To identify which of 10 sheets that contain arsenic had a density of states near the Fermi level of 0.585 states/eV per atom within 0.010 states/eV per atom, the candidates were calculated individually with PBE+D3(BJ) in VASP.

Earlier calculations had already provided the mean nearest-neighbour distance for each candidate, as shown below.

```
candidate         form  mean nearest-neighbour distance (Å)
IrAsI         3 layers                               2.5589
Bi2Sb2As3Br3  2 layers                               2.7153
V2AsPS6       2 layers                               2.2278
TaMoAs2I2     2 layers                               2.6328
RhAsI         2 layers                               2.5502
TaAsBr        2 layers                               2.6075
W4As3Te2I3    2 layers                               2.6352
Ga2SbAs       3 layers                               2.6594
PdPtAsI       3 layers                               2.5580
Sc2Bi2As3I3   2 layers                               2.7973
```

Among sheets that contain arsenic, a larger mean nearest-neighbour distance had been found mostly to go with a lower density of states near the Fermi level in earlier results. The search made use of this trend. The first calculation, for Ga2SbAs, yielded 0.265 states/eV per atom. Being too low, the result led to the choice of RhAsI, a crystal with a smaller mean nearest-neighbour distance of 2.5502 Å, which yielded 0.585 states/eV per atom. With this result the search was complete, as the crystal met the target.